### The longitudinal speed of sound of crystals of space group Pmm2: picking a crystal that meets a target

The task: among 11 crystals of space group Pmm2, find one with a longitudinal speed of sound of 3.90 km/s, give or take 0.10 km/s. Each candidate is calculated separately with MACE-MPA-0, using MACE 0.3.16.

For each candidate, the volume per atom is known from earlier calculations and is shown in the table.

\begin{tabular}{lr}
\hline
candidate & volume per atom (Å³) \\
\hline
Zr2HfTiN4 & 11.506 \\
Ni2SiGe & 12.369 \\
Fe3Co5 & 11.516 \\
AlPt2Mo & 14.997 \\
Si3GeSnC3 & 14.150 \\
ScCuSO & 14.745 \\
BaCaZr2O6 & 15.139 \\
HfSi2GeO8 & 9.565 \\
TiTa2NbSi8 & 14.607 \\
Ni2AgSn & 14.970 \\
GeSnPb3C3 & 20.704 \\
\hline
\end{tabular}

For crystals of space group Pmm2, earlier results show the volume per atom and the longitudinal speed of sound mostly moving in opposite directions, so a larger volume per atom suggests a lower longitudinal speed of sound. That guides our choice. The first candidate is BaCaZr2O6. Its longitudinal speed of sound comes out as 6.43 km/s. That's above the target. Next is GeSnPb3C3, whose volume per atom is larger at 20.704 Å³, and it gives 3.84 km/s. That matches the target of 3.90 km/s, so the search ends with this crystal.